Tuning the mean nearest-neighbour distance of Si2SnC (Pmm2) through the pressure

The mean nearest-neighbour distance of Si2SnC (Pmm2) is to be brought to 2.2008 Å, within 0.0010 Å, by choosing the pressure. Calculations use r2SCAN in GPAW 26.7.0. Only the settings 0, 1.5, 3 and 4.5 GPa are available for calculation.

At 0 GPa, the first run yields 2.2106 Å. The search has so far given a value that is too high. We used the fact that pressure usually brings the atoms closer together to choose the next setting. That setting is 3 GPa. The result is 2.1918 Å. From a straight line through the last two results, the target lies at about 1.6 GPa. The next run is at 1.5 GPa and gives 2.2006 Å. This is within the tolerance. The search is complete.

The table below lists all runs described above in the order in which they were made.

| pressure (GPa) | mean nearest-neighbour distance (Å) |
|---|---|
| 0 | 2.2106 |
| 3 | 2.1918 |
| 1.5 | 2.2006 |